A target mean nearest-neighbour distance among crystals that contain aluminium

Among 12 crystals that contain aluminium, which one reaches a mean nearest-neighbour distance of 1.969 Å within 0.020 Å? The mean nearest-neighbour distance is calculated for a single candidate at a time, using PBEsol in VASP. For every candidate we already know the mean atomic mass, given in the following table.

| candidate | structure | mean atomic mass (u) |
|---|---|---|
| AlB2Sb3 | Imm2 | 69 |
| LaAl2BiO6 | R32 | 50 |
| AlGaO3 | Pm | 29 |
| LuHfAlO5 | Amm2 | 58 |
| AlAs | Pa-3 | 51 |
| Mg3Al2N4 | C2/c | 20 |
| Lu2YAlN | P4/mmm | 96 |
| Al3In5AsP7 | Cm | 59 |
| AlIn5As2P4 | Cm | 73 |
| AlAg | Cmmm | 67 |
| AlAuS2 | I-42d | 72 |
| ScAlN2 | I4_1/amd | 25 |

Among crystals that contain aluminium, a higher mean atomic mass has mostly gone together with a larger mean nearest-neighbour distance in earlier results. This helps us decide which candidate to try.

The first candidate is Al3In5AsP7, and its mean nearest-neighbour distance comes out as 2.453 Å. The value is too high. Mg3Al2N4 has a lower mean atomic mass, namely 20 u, so it comes next, giving 1.976 Å. The value agrees with the target within the tolerance, and the search is complete after two runs.